To find a crystal among 9 crystals that contain scandium with an elastic constant C12 of 53 GPa (within 4 GPa), candidates were calculated one after another at the r2SCAN+rVV10 level using VASP 6.6.1. The mean nearest-neighbour distance of each candidate is known from earlier calculations and is listed in the following table.

```
candidate           mean nearest-neighbour distance (Å)
ScS (NiAs type)                                  2.6214
ScTe (NiAs type)                                 2.9423
ScPd3 (Cu3Au type)                               2.8044
ScGa3 (Cu3Au type)                               2.8696
ScGaN2 (R-3m)                                    2.1668
ScIn3 (Cu3Au type)                               3.1658
Sc2Te2Se (R-3m)                                  2.8317
BaScO2F (P4/mmm)                                 2.2496
ScN (rock salt)                                  2.2498
```

Earlier results for crystals that contain scandium show that those with a larger mean nearest-neighbour distance mostly have a lower elastic constant C12. This guides the choice among the candidates.

1. Calculated first, ScIn3 has an elastic constant C12 of 47 GPa.
2. As the result is too low, ScGa3 was taken next because of its smaller mean nearest-neighbour distance, 2.8696 Å, and it gives 51 GPa.

With this result, the search has found the crystal it was looking for, after two runs.